# Finding the share of As replaced by Sb at which In2AsP (P3m1) reaches a chosen longitudinal speed of sound

Using UPET with PET-OMAD-S+D3(BJ), several runs were made to find the share of As replaced by Sb at which In2AsP (P3m1) has a longitudinal speed of sound of 4.14 km/s, allowing a difference of 0.03 km/s. It should be kept in mind that runs are possible only at 0, 33.3, 66.7 and 100 %.

The value at 66.7 %, the first setting tried, is 4.01 km/s.

The value is below the target. Since a single run does not show the direction, a second run at 100 % is needed, and it gives 3.82 km/s.

The last two results suggest, using a straight line, that the target lies at about 44 %. The run at 33.3 %, the nearest available setting, gives 4.15 km/s.

The result is within the tolerance, so the search is complete after three runs.